Here, 10 films that contain sulfur are candidates for an ionisation energy of 7.6 eV, with a tolerance of 0.1 eV. Their ionisation energies are calculated singly with PBEsol, run in VASP, until one fits. Each candidate's mean nearest-neighbour distance is known from earlier work of this kind and is shown in the following table.

```json
[
  {"candidate": "Li2GePbS4(100)", "crystal structure": "I-42m", "film": "6.5 Å", "mean nearest-neighbour distance (Å)": 2.3521},
  {"candidate": "Ba2S3(110)", "crystal structure": "I4_1md", "film": "4.2 Å", "mean nearest-neighbour distance (Å)": 2.5908},
  {"candidate": "Zn3Se2S(100)", "crystal structure": "Cmc2_1", "film": "17.6 Å", "mean nearest-neighbour distance (Å)": 2.3506},
  {"candidate": "Mg4TeSeS2(11-20)", "crystal structure": "P3m1", "film": "4.2 Å", "mean nearest-neighbour distance (Å)": 2.4335},
  {"candidate": "Mg3Te2S(11-20)", "crystal structure": "P-3m1", "film": "6.0 Å", "mean nearest-neighbour distance (Å)": 2.7116},
  {"candidate": "Cd4HgS5(11-20)", "crystal structure": "R3m", "film": "6.2 Å", "mean nearest-neighbour distance (Å)": 2.4757},
  {"candidate": "Pb2SeS(100)", "crystal structure": "P4/nmm", "film": "8.5 Å", "mean nearest-neighbour distance (Å)": 2.7858},
  {"candidate": "CaCdS2O8(010)", "crystal structure": "Amm2", "film": "10.4 Å", "mean nearest-neighbour distance (Å)": 1.6205},
  {"candidate": "Na2Zn2S3(010)", "crystal structure": "P2_1/c", "film": "3.5 Å", "mean nearest-neighbour distance (Å)": 2.3326},
  {"candidate": "MgCd4Se4S(100)", "crystal structure": "Imm2", "film": "8.5 Å", "mean nearest-neighbour distance (Å)": 2.5408}
]
```

Previous results for films that contain sulfur reveal that the mean nearest-neighbour distance and the ionisation energy tend to move in opposite directions, those with a larger mean nearest-neighbour distance mostly having a lower ionisation energy. This helps to narrow the search.

Calculated first, MgCd4Se4S(100) has an ionisation energy of 5.8 eV. The last result lies below the target, which points to a crystal with a smaller mean nearest-neighbour distance. Na2Zn2S3(010), at 2.3326 Å, produces 4.8 eV. Despite its mean nearest-neighbour distance, Na2Zn2S3(010) leaves the value further from the target than before. The guide is imperfect, and the search goes on from here. With the value below the target, CaCdS2O8(010) is chosen for its smaller mean nearest-neighbour distance of 1.6205 Å. Its result is 7.6 eV. With this value close to 7.6 eV, the search has found its crystal after three runs.